For SiGe (P3m1), the pressure is adjusted until the calculated volume per atom lies within 0.1 Å³ of 20.8 Å³. All runs use MACE-MPA-0 in MACE. Only the settings 0, 1, 2 and 4 GPa can be computed.

A first calculation at 0 GPa returns 21.8 Å³.
The setting 2 GPa is chosen next, since the value so far is too high and pressure lowers the volume per atom. The calculation at 2 GPa gives 21.3 Å³.
Assuming a straight line through the last two results, the target lies near 4.0 GPa. The run is made at the closest available setting, 4 GPa, and gives 20.8 Å³.
The deviation from 20.8 Å³ is within the tolerance. The search is complete after three runs.